I looked for a crystal among 11 crystals of space group Imma with a mean nearest-neighbour distance of 2.75 Å, within 0.04 Å, calculating the mean nearest-neighbour distance for one candidate at a time with PET-MAD-S 1.6 in UPET 0.3.1. Each candidate's mean atomic mass is known in advance, as shown in the table below.

```
candidate  mean atomic mass (u)
TiSnSe4                      80
NbMo                         94
ZrNbN2                       53
PdPt                        151
Mg2SnO4                      33
Hf2TaNbC4                    85
KHg2                        147
Mg2HfO4                      42
MgHgTe2                     120
AlCu                         45
MgSnO2                       44
```

To choose among the candidates, I relied on earlier results for crystals of space group Imma: in these, the mean nearest-neighbour distance is mostly larger where the mean atomic mass is higher.

The mean nearest-neighbour distance of Mg2HfO4, the first candidate, is 2.03 Å. Because this is too low, I picked MgHgTe2 next, with a higher mean atomic mass (120 u). The calculation yields 2.99 Å. A straight line through the last two results puts the target at a mean atomic mass of about 100 u. Of the remaining candidates, NbMo comes nearest (94 u), and it gives 2.76 Å. The search therefore ends here, with this crystal as the one sought.